The aim is to find, among 9 crystals that contain zinc, one with a mean nearest-neighbour distance of 2.955 Å (tolerance 0.030 Å). Each candidate is calculated in turn with PBEsol in the unnamed plane-wave code.

Known beforehand for each candidate is its mean atomic mass:

```
candidate    structure  mean atomic mass (u)
MnZn4Sn            R3m                 72.53
Zn3HgSeS3         P3m1                 71.49
MnZnF6           Fm-3m                 29.29
ZnF2            rutile                 34.46
ZrTi2Zn3N6        P31m                 38.93
TaZn2N3         Cmc2_1                 58.96
Zn4HgTe2Se3        R3m                 95.42
ZnPbTe2           R-3m                131.94
Zn3CdS4           P3m1                 54.60
```

For crystals that contain zinc, previous results show a trend: higher mean atomic mass, mostly larger mean nearest-neighbour distance. The choice of candidates follows it.

The first run, for ZrTi2Zn3N6, gives 1.981 Å.

Since the value is too low, a higher mean atomic mass is needed. ZnPbTe2, with 131.94 u, gives 2.951 Å.

This crystal meets the target within the tolerance. Total: two runs.